# Reaching a target density in NiSi2 (fluorite) by varying the biaxial strain in the (111) plane

Goal: a density of 4.783 g/cm³ for NiSi2 (fluorite), within 0.010 g/cm³, by choosing the biaxial strain in the (111) plane. Method: PBE, run in SIESTA. Only the settings -2, -1, 0, +1 and +2 % are open to us.

We begin at 0 %. The result is 4.678 g/cm³. At this point the value is too low. A known fact helps here: stretching a crystal usually lowers its density. It points the search toward -2 %. The value for -2 % is 4.787 g/cm³.

This meets the target within the tolerance. The search took two runs. To hit exactly 4.783 g/cm³, interpolation suggests a setting of about -1.93 %.